We seek the biaxial strain in the (001) plane at which FePt (P4/mmm) has a density of states near the Fermi level of 0.652 states/eV per atom, within 0.004 states/eV per atom. The answer comes from PBE calculations in CP2K 2026.2. The calculations can be done at -1.6, -0.8, 0, +0.8 and +1.6 % only.

The search begins at 0 %, with a result of 0.672 states/eV per atom.

This lies above the target. To learn which way to go, a second run follows at -0.8 %. It yields 0.654 states/eV per atom. This matches the target within the tolerance, so the search ends after two runs.